**Screening of crystals that contain aluminium for a target formation energy**

Among 9 crystals that contain aluminium, a crystal with a formation energy of −0.987 eV/atom within 0.030 eV/atom is sought. The formation energy is calculated for one candidate at a time, with r2SCAN in VASP 6.6.1. Listed below is the mean nearest-neighbour distance of every candidate, as known from earlier calculations.

```
candidate          mean nearest-neighbour distance (Å)
Al2Ir (I4/mmm)                                    2.62
AlIn2AsN2 (I-4m2)                                 2.15
Al2In4AsPN4 (Cm)                                  2.09
GaAlSb2 (P-4m2)                                   2.67
Mg2NbAlO6 (Fm-3m)                                 2.01
Zr6AlSnC2 (Fm-3m)                                 2.46
AlGaB2N4 (R3m)                                    1.66
Al3GaPN3 (Pm)                                     1.96
AlGaTeS2 (Imm2)                                   2.34
```

Earlier results for crystals that contain aluminium show that those with a larger mean nearest-neighbour distance mostly have a higher formation energy. For crystals that contain aluminium, this is used to guide the choice.

The formation energy of GaAlSb2, taken first, comes out as −0.240 eV/atom. A smaller mean nearest-neighbour distance is sought because the last value is too high. The candidate AlGaTeS2 (2.34 Å) is taken and gives −0.873 eV/atom. As the last value lies above the target, AlIn2AsN2, with a smaller mean nearest-neighbour distance of 2.15 Å, follows. It yields −0.397 eV/atom. The result for AlIn2AsN2 moved away from the target, against the rule of thumb, so the mean nearest-neighbour distance is not all that counts. The search is continued. With the result too high, Al3GaPN3 is calculated next, as its mean nearest-neighbour distance of 1.96 Å is smaller. The value obtained is −1.004 eV/atom. The crystal sought is thereby found, and no further candidates are examined.